We looked for the biaxial strain in the (110) plane that brings the mean nearest-neighbour distance of BaTiO3 (cubic perovskite) to 2.1911 Å, with a tolerance of 0.0010 Å, using CHGNet 0.3.0 in the chgnet package. Only the settings -3, -1.5, 0, +1.5 and +3 % were possible for the runs.

The first run, at 0 %, gives 2.1853 Å. So far the value is too low. We know that stretching a crystal usually moves its atoms apart, so the next step was +1.5 %, which gave 2.1879 Å.

From a straight line through the last two runs we expect the target at about +3.3 %. The nearest setting is +3 %, giving 2.1913 Å. That lies within the tolerance of the target, so no more runs are needed.